Finding a crystal with a set change in volume per atom among iodine-doped crystals that contain selenium

We searched 10 iodine-doped crystals that contain selenium for a change in volume per atom of 2.57 % within 0.09 %, running PBE in GPAW 26.7.0 on one candidate at a time. Earlier calculations had given the distance to the site's neighbours for every candidate, as listed below.

| candidate | crystal structure | defect | mean distance to neighbours (Å) |
|---|---|---|---|
| ZnSe | I-4m2 | I-doped, −1% biaxial strain in the (001) plane, cell of 32 atoms | 2.8290 |
| Pb2SeS | R-3m | I-doped, cell of 28 atoms | 3.3488 |
| Cd6Te2SeS3 | P3m1 | I-doped, cell of 36 atoms | 3.0751 |
| MgZn2SeS2 | P3m1 | I-doped, +1.5% biaxial strain in the (0001) plane, cell of 24 atoms | 2.8484 |
| GeSnTeSe | R3m | I-doped, cell of 28 atoms | 3.1266 |
| Li2Se | antifluorite | I-doped, cell of 48 atoms | 2.9259 |
| Zn3CdSe4 | Pmm2 | I-doped, +1.2% biaxial strain in the (100) plane, cell of 32 atoms | 2.8891 |
| Zn2TeSe | P3m1 | I-doped, cell of 36 atoms | 2.9243 |
| Pd2Te2SeS | Pm | I-doped, cell of 24 atoms | 2.7952 |
| Te2Se | C2 | I-doped, cell of 27 atoms | 3.2245 |

We relied on a trend seen earlier for iodine-doped crystals that contain selenium, where those with a larger distance to the site's neighbours mostly had a smaller change in volume per atom. The change in volume per atom of I-doped MgZn2SeS2, the first candidate, was 2.39 %. The result was below the target, so I-doped ZnSe came next, at a smaller distance to the site's neighbours of 2.8290 Å. It gave 2.62 %. This was the crystal the search had been looking for, found after two runs.